# Biaxial strain in the (0001) plane required for a given band gap of SrCN2 (R-3m)

For SrCN2 (R-3m), the biaxial strain in the (0001) plane is varied until the calculated band gap equals 3.13 eV within 0.01 eV. All runs use LDA in SIESTA 5.4.2. Calculations are available only at the following settings: -1.6, -0.8, 0, +0.8 and +1.6 %.

The first run, at 0 %, gives 3.10 eV. The result lies below the target. To establish the direction, a second run is carried out at -1.6 %, which yields 3.24 eV. The target lies between the results at -1.6 % and 0 %, so the next run is made at -0.8 %, between the two. It gives 3.17 eV. The search ends without a setting that satisfies the tolerance. Between the adjacent settings -0.8 % and 0 % the result crosses 3.13 eV, but neither value is close enough. Of the two, 0 % comes closest with 3.10 eV. Interpolating linearly, the target would be reached at about -0.34 %.